For Ga3InSb2As2 (Amm2), we are looking for the biaxial strain in the (010) plane that gives a mean nearest-neighbour distance of 2.566 Å within 0.003 Å. Each run is an r2SCAN calculation in VASP. Only 0, +1.5, +3 and +4.5 % are open to us as settings for the runs.

The first run, at +3 %, gives 2.589 Å. So far the result is too high. Since stretching a crystal usually moves its atoms apart, we moved to +1.5 % next, and that gave 2.574 Å. Drawing a straight line through the last two results puts the target near +0.7 %. We ran the closest available setting, 0 %, and got 2.560 Å. Between the neighbouring settings 0 % and +1.5 % lies the target of 2.566 Å, and neither result lands within the tolerance. The nearest is 0 % at 2.560 Å. For reference, a straight line through both results hits 2.566 Å at about +0.6 %.